# Selecting among crystals of three elements by band gap

Which of 12 crystals of three elements has a band gap of 2.642 eV, within 0.200 eV? To answer this, the candidates are calculated one at a time with HSE06 in VASP 6.6.1. Before these calculations, the structures were relaxed with r2SCAN.

The mean atomic mass is already known for all candidates. It is given in the table below.

\begin{tabular}{lr}
\hline
candidate & mean atomic mass (u) \\
\hline
La2Ti2O7 (Fd-3m) & 44 \\
Mg6SbAs3 (R-3m) & 49 \\
Zn3TeSe2 (P-3m1) & 80 \\
Al5Ga3Sb8 (Cm) & 82 \\
MgCdO2 (Pmmn) & 42 \\
SrSnO3 (P6\_3mc) & 51 \\
Ga2Se2S (Imm2) & 66 \\
Si3GeO8 (Cmmm) & 24 \\
SiPb6O8 (F-43m) & 93 \\
CdGeAs2 (Aem2) & 84 \\
Ga4Sb3As (Amm2) & 90 \\
Cu2SnS3 (Cm) & 57 \\
\hline
\end{tabular}

Earlier results for crystals of three elements show that those with a higher mean atomic mass mostly have a smaller band gap. This guides the choice. The first calculation is for Ga4Sb3As. Its band gap is 0.214 eV. This is too low. So the next candidate should have a lower mean atomic mass. It is Ga2Se2S, with a mean atomic mass of 66 u. It gives 2.430 eV. On a straight line through the last two points, the target lies at a mean atomic mass of about 64 u. Cu2SnS3, with 57 u, is nearest among those left. Its result is 0.000 eV. The result for Cu2SnS3 goes the wrong way. The mean atomic mass is therefore not the only factor. The search continues. As the value falls short of the target, the next candidate is chosen with a lower mean atomic mass. This is Si3GeO8 (24 u), which yields 6.130 eV. This is too high. So the next candidate should have a higher mean atomic mass. It is Mg6SbAs3, with a mean atomic mass of 49 u. It gives 0.405 eV. A straight line through the last two results puts the target at a mean atomic mass of about 39 u. Of the candidates left, MgCdO2 comes nearest, at 42 u. It gives 2.508 eV. So this crystal meets the target of 2.642 eV. The search stops.